Finding the share of Sn replaced by Pb at which SnTe (rock salt) reaches a target volume per atom

The goal is to find the share of Sn replaced by Pb that brings the volume per atom of SnTe (rock salt) to 33.91 Å³, with a tolerance of 0.10 Å³. Each run is a PBE calculation in CP2K. You can only run the calculation at the following settings: 0, 25, 50, 75 and 100 %.

The calculation at 50 % comes out at 34.43 Å³. Too high so far. Since one run says nothing about the direction, we add a run at 0 %. It gives 33.40 Å³. Drawing a straight line through the last two results, we expect the target at about 25 %. We run at the closest available setting, 25 %, and get 33.92 Å³. This is within the tolerance, so the search ends here.